Calculations with LDA in PySCF 2.15.1 were run on one candidate at a time to find which of 14 crystals that contain germanium had a minimum direct gap of 3.08 eV, within 0.02 eV. The crystal structures had been relaxed with rev-vdW-DF2 before these calculations. Values of mean atomic mass, available in advance for all candidates, are listed here.

| candidate | mean atomic mass (u) |
|---|---|
| GeSnTeSe (Pmc2_1) | 99.5 |
| GeBiSb3Te7 (P3m1) | 128.3 |
| GeBi2Te2Se2 (R3m) | 129.1 |
| GeBiSbTe4 (R3m) | 130.5 |
| ScGe2SbS5 (P3m1) | 52.5 |
| Sc2Ge2Se5 (P-3m1) | 70.0 |
| GeBi2Se4 (R3m) | 115.2 |
| GeBi2Te4 (R3m) | 143.0 |
| Ge8Se7S (Cm) | 72.9 |
| GeSnSe2 (Pmc2_1) | 87.3 |
| CaGeCl4 (P4/nmm) | 42.4 |
| Ge2TeS (R3m) | 76.2 |
| GeBi2Sb2Te7 (P3m1) | 135.6 |
| Ge3SnTeSe3 (Pm) | 87.6 |

For crystals that contain germanium, earlier results indicated that minimum direct gap mostly fell as mean atomic mass rose, with a higher mean atomic mass giving a smaller minimum direct gap. Candidates were chosen accordingly. The first candidate was Ge3SnTeSe3, with a minimum direct gap of 0.52 eV. Being too low, the value called for a crystal with a lower mean atomic mass. CaGeCl4, at 42.4 u, was chosen and gave 3.09 eV. This crystal was accepted as the one sought, which ended the search.